Searching among films with (10-10) faces for a chosen electron affinity

Calculations with HSE06@PBE in GPAW are made one candidate at a time, to find which of 11 films with (10-10) faces has an electron affinity of 1.839 eV, within 0.100 eV. The atoms sit where a prior relaxation with PBEsol placed them. Earlier calculations already give the band gap of each candidate, as the table shows.

\begin{tabular}{lrrr}
\hline
candidate & crystal structure & film & band gap (eV) \\
\hline
HgTe(10-10) & P3\_121 & 14.3 Å & 0.8 \\
MgSe(10-10) & wurtzite & 11.0 Å & 3.6 \\
AlN(10-10) & wurtzite & 10.8 Å & 3.9 \\
ZnO(10-10) & wurtzite & 5.6 Å & 3.0 \\
AlGa3In2As6(10-10) & P31m & 18.4 Å & 1.3 \\
CdTe(10-10) & P3\_121 & 5.2 Å & 1.3 \\
SiGe(10-10) & wurtzite & 6.8 Å, H-capped & 1.7 \\
CdS(10-10) & wurtzite & 10.7 Å & 2.4 \\
CdHgS2(10-10) & P6\_3mc & 10.8 Å & 1.5 \\
LuF3(10-10) & P-3m1 & 13.2 Å & 9.9 \\
BN(10-10) & wurtzite & 8.8 Å & 5.2 \\
\hline
\end{tabular}

Guided by earlier results for films with (10-10) faces, the search relies on the finding that those with a larger band gap mostly show a smaller electron affinity.

First up is SiGe(10-10), with a result of 3.215 eV. Since the value is above the target, BN(10-10) follows, its band gap of 5.2 eV being larger. It returns 1.986 eV. Too high, then. Next is LuF3(10-10), whose band gap of 9.9 eV is larger, and it yields 1.546 eV. After three runs, the search ends without a match. Judging by the results so far and the rule that steered the search, the crystal being sought should have a band gap between 5.2 eV and 9.9 eV, yet none of the untried candidates falls in that range. The nearest result came from BN(10-10), at 1.986 eV.